## Search among crystals of space group I-4m2 that contain oxygen for a target longitudinal speed of sound

Which of 12 crystals of space group I-4m2 that contain oxygen has a longitudinal speed of sound of 5.37 km/s, within 0.10 km/s? We calculate the longitudinal speed of sound for one candidate at a time, with MACE-MPA-0 in MACE. Known volume per atom of the candidates, from earlier calculations:

```
candidate  volume per atom (Å³)
TaNbGa2O8                11.391
YNbSi2O8                 11.536
Zr2TiSiO8                12.072
GdV2BiO8                 14.599
Sc2AsPO8                 11.520
ScNbSi2O8                10.836
LuScAs2O8                12.543
Th2SiGeO8                14.220
ErScP2O8                 11.499
Hf2TiNbO8                10.511
LaNbSi2O8                12.252
LaTaGe2O8                12.989
```

In earlier results for crystals of space group I-4m2 that contain oxygen, the longitudinal speed of sound is mostly lower where the volume per atom is larger. This is used to pick candidates. Run 1, ScNbSi2O8: 8.74 km/s. This is too high, so next is a crystal with a larger volume per atom: GdV2BiO8, with 14.599 Å³. It gives 5.25 km/s. Linear estimate from the last two results: volume per atom about 14.470 Å³. Nearest remaining: Th2SiGeO8, with 14.220 Å³, giving 5.84 km/s. With all three runs done, the search has not reached its target of 5.37 km/s. The volume per atom sought should fall between 14.220 Å³ and 14.599 Å³, as the results and the search rule indicate, but the untried candidates all lie outside that range. The closest value, 5.25 km/s, belongs to GdV2BiO8.